Find, among 12 crystals of two elements, one with a reflectance at 589 nm of 28.8 % within 1.0 %. Each candidate is calculated in turn with r2SCAN+D3(BJ) in VASP 6.6.1.

Below, minimum direct gap for each candidate, taken from earlier calculations.

| candidate | minimum direct gap (eV) |
|---|---|
| SiSe2 (CdI2 type) | 1.48 |
| MoSe2 (P6_3/mmc) | 1.50 |
| SiO2 (CdI2 type) | 7.48 |
| SnS2 (P6_3/mmc) | 0.59 |
| SiS2 (CdI2 type) | 2.35 |
| ZrS2 (P6_3/mmc) | 1.11 |
| CO2 (Cmce) | 7.77 |
| AuCl3 (P2_1/c) | 1.49 |
| ZrS2 (CdI2 type) | 1.81 |
| SnS2 (P6_3mc) | 1.88 |
| HfS2 (P6_3/mmc) | 1.24 |
| RuO4 (C2/c) | 2.65 |

Earlier results for crystals of two elements show minimum direct gap and reflectance at 589 nm mostly moving in opposite directions: a larger minimum direct gap, a lower reflectance at 589 nm. The next candidate is chosen accordingly.

1. The first candidate is SiO2, with a reflectance at 589 nm of 6.7 %.
2. To bring the value up, we choose a smaller minimum direct gap. RuO4 has 2.65 eV and gives 23.2 %.
3. By a straight line through the last two points, the target needs a minimum direct gap near 1.01 eV. ZrS2 (P6_3/mmc), with 1.11 eV, is closest among the rest and yields 29.3 %.

This is the one looked for. It agrees with 28.8 % within the tolerance.